## Selecting one of the crystals of four elements by bulk modulus

Using VASP with PBEsol, the bulk modulus is calculated for candidates from 14 crystals of four elements, one at a time, until one reaches 152.46 GPa within 10.00 GPa.

Earlier calculations give the following values of formation energy for the candidates.

<table>
<tr><th>candidate</th><th>structure</th><th>formation energy (eV/atom)</th></tr>
<tr><td>MgCdGe2O6</td><td>R3</td><td>-1.89</td></tr>
<tr><td>AlGa3InP5</td><td>R3m</td><td>-0.38</td></tr>
<tr><td>Li2CuPS4</td><td>I-4</td><td>-0.75</td></tr>
<tr><td>ZnCdHgTe3</td><td>P3m1</td><td>-0.29</td></tr>
<tr><td>TiMo2CN2</td><td>P-6m2</td><td>-0.93</td></tr>
<tr><td>BaCa2BiN</td><td>P4/mmm</td><td>-0.92</td></tr>
<tr><td>AlTlAsP</td><td>R3m</td><td>-0.12</td></tr>
<tr><td>Sr2VAlO6</td><td>Fm-3m</td><td>-2.98</td></tr>
<tr><td>LiCo2AgO4</td><td>C2/m</td><td>-1.06</td></tr>
<tr><td>Zn4TeSe2S</td><td>P-42m</td><td>-0.60</td></tr>
<tr><td>Mg2Zn2CdTe5</td><td>Imm2</td><td>-0.55</td></tr>
<tr><td>Si3Ge2SnN8</td><td>C2</td><td>-0.56</td></tr>
<tr><td>Ti2TaC2N</td><td>P-3m1</td><td>-1.21</td></tr>
<tr><td>ZrSiN2O</td><td>Cc</td><td>-1.90</td></tr>
</table>

For crystals of four elements, previous results indicate that the bulk modulus is mostly lower where the formation energy is higher, and the search makes use of this.

Mg2Zn2CdTe5 is taken first, and its bulk modulus is 42.33 GPa. Since the result is below the target, LiCo2AgO4 is chosen next for its lower formation energy of -1.06 eV/atom. Its result is 145.63 GPa. This is the crystal that was sought, and the search ends here.